Locating a crystal with a set density among crystals that contain tin

Among 9 crystals that contain tin, a density of 5.5 g/cm³, within 0.3 g/cm³, is sought. Each candidate is calculated in turn with PBEsol in VASP. For all candidates the mean atomic mass is known and listed below.

| candidate | structure | mean atomic mass (u) |
|---|---|---|
| ZnSnSbP | Pmm2 | 84 |
| Si5Sn2 | R3m | 54 |
| CdRh2Sn | Heusler | 109 |
| LaCuSn | P6_3/mmc | 107 |
| GeSn | zinc blende | 96 |
| InAg7Au2Sn2 | Amm2 | 125 |
| Si5Ge5SnC | Pm | 53 |
| Ti2GeSnS6 | P4/mmm | 48 |
| TaSiSnC | Pmm2 | 85 |

For crystals that contain tin, earlier results link a higher mean atomic mass to a higher density in most cases. The choice follows this rule.

1. Ti2GeSnS6 is calculated first and gives 3.9 g/cm³.
2. The value lies below the target, so Si5Ge5SnC is chosen for its higher mean atomic mass, 53 u. It yields 4.3 g/cm³.
3. The value falls short of the target, so the next candidate has a higher mean atomic mass. Si5Sn2, at 54 u, gives 3.8 g/cm³.
4. Contrary to the rule of thumb, the result for Si5Sn2 moved away from the target, which shows that mean atomic mass is not all that counts. Since the value is too low, ZnSnSbP is tried next because of its higher mean atomic mass of 84 u. Its result is 5.3 g/cm³.

This is within the tolerance, and the search stops at this crystal after four runs.